For Fe2Ni (I4/mmm), we search for the pressure that gives a volume per atom of 11.20 Å³, within 0.02 Å³. Each run uses PET-OMat-S in UPET. The workflow accepts only 0, 1.5, 3 and 4.5 GPa as settings, so the answer has to come from this list.

Starting at 0 GPa, we obtain 11.40 Å³.

So far the result is too high. We know that pressure lowers the volume per atom, so the next run uses 3 GPa and gives 11.20 Å³.

With this result inside the tolerance, the search is complete.